Selection by transverse speed of sound within a set of crystals that contain zinc

The question is which of 17 crystals that contain zinc has a transverse speed of sound of 1.728 km/s, within 0.060 km/s. The transverse speed of sound is calculated one candidate at a time with PBEsol in VASP.

Earlier calculations give the volume per atom for every candidate. The following table lists them.

\begin{tabular}{lrr}
\hline
candidate & structure & volume per atom (Å³) \\
\hline
Ca3ZnSe4 & Pm-3m & 23.89 \\
Y3Zn2Cu & P4/mmm & 21.20 \\
Zn2BeCd3S6 & P3m1 & 21.06 \\
Zn2Cd4Te5Se & Pmm2 & 31.03 \\
ZnAlCdAgS4 & I-4 & 21.25 \\
NbZn & P4/mmm & 15.51 \\
MgZnO2 & Cm & 11.86 \\
Cs2ZnS2O6 & R-3m & 16.53 \\
Zn3SeS2 & I-4m2 & 20.25 \\
Zn3Te2Se & P3m1 & 26.09 \\
YZnAgP2 & P3m1 & 18.66 \\
Ti2ZnCdO6 & R3 & 10.98 \\
Zn3CdTe4 & P-43m & 29.48 \\
Mg2ZnAl3Sb3Te3 & Cm & 30.38 \\
Zn2CdTe3 & P3m1 & 29.96 \\
ZnCdSn2As4 & I-4 & 26.52 \\
ZnHg2S3 & P3m1 & 23.31 \\
\hline
\end{tabular}

Among crystals that contain zinc, a larger volume per atom mostly goes with a lower transverse speed of sound. The search uses this rule to choose the next candidate. Candidate one is Zn2BeCd3S6. Its calculated transverse speed of sound is 2.307 km/s. The target is lower than this result. A candidate with a larger volume per atom is therefore chosen. Zn3CdTe4, at 29.48 Å³, gives 1.877 km/s. The value is above the target. The next candidate needs a larger volume per atom. Zn2Cd4Te5Se has 31.03 Å³ and gives 1.711 km/s. This crystal fulfils the target of 1.728 km/s. The search is complete.